The task is to find, among 10 crystals that contain magnesium, a crystal whose band gap is 0.6 eV within 0.1 eV. We use r2SCAN in VASP 6.6.1 and calculate one candidate after the other.

Each candidate comes with a known mean atomic mass, shown in this table.

\begin{tabular}{lr}
\hline
candidate & mean atomic mass (u) \\
\hline
LiMgPdSn (P4/nmm) & 64.09 \\
MgGa3Ni4 (R-3m) & 58.53 \\
MgZnC2N4 (I2\_12\_12\_1) & 21.22 \\
KLaMgTeO6 (F-43m) & 42.59 \\
Mg3PbB (Pm-3m) & 58.18 \\
MgNb2S4 (Pnnm) & 48.34 \\
Y2MgAu2Sn (P3m1) & 119.13 \\
MgZn4S5 (I-4) & 44.61 \\
MgZnCd2Se4 (R3m) & 78.80 \\
Mg3ZnCd2O6 (Pm) & 38.26 \\
\hline
\end{tabular}

Among crystals that contain magnesium, earlier results show the band gap mostly falling as the mean atomic mass rises: a higher mean atomic mass usually means a smaller band gap. This guides the search. Our first run is for Mg3ZnCd2O6, which gives 1.4 eV. The result is above the target. We therefore pick a crystal with a higher mean atomic mass, Mg3PbB (58.18 u), and get 0.0 eV. A linear estimate gives a mean atomic mass of about 49.64 u for the target. The nearest remaining candidate is MgNb2S4 (48.34 u), which gives 0.6 eV. This lies within the tolerance of the target, so we have found our crystal.